**Determination of the biaxial strain in the (001) plane that gave Ba2SeS (P4/mmm) the wanted mean nearest-neighbour distance**

Calculations with PBEsol in Quantum ESPRESSO were run to find the biaxial strain in the (001) plane that brought the mean nearest-neighbour distance of Ba2SeS (P4/mmm) to 3.2152 Å within 0.0020 Å. Runs were possible only at 0, +1.2, +2.4 and +3.6 %.

The first run, at 0 %, gave 3.2271 Å. Since the first run was already at the limit of the range and gave too high a value, the remaining settings all lay in one direction. +2.4 % was selected next. Result: 3.2041 Å. A straight-line estimate through the last two results gave roughly +1.2 %. Rounded to the nearest available setting, +1.2 %, this yielded 3.2156 Å. This was within the tolerance, and the search ended after three runs.